The task is to find the biaxial strain in the (001) plane that brings the density of TlAuTe2 (I-4m2) to 9.67 g/cm³, within 0.01 g/cm³. Each run is a calculation with PBEsol in VASP. Only the settings -2.25, -1.5, -0.75 and 0 % can be computed. Values between them are not available.

We begin at -0.75 %. The result is 9.61 g/cm³.

So far the result is too low. It is known that stretching a crystal usually lowers its density. The search therefore moves to -2.25 %. The value there is 9.72 g/cm³.

A straight line through the two latest results suggests about -1.57 %. Since -1.5 % is the nearest setting, we run there. It gives 9.67 g/cm³.

This is within the tolerance. No further run is needed.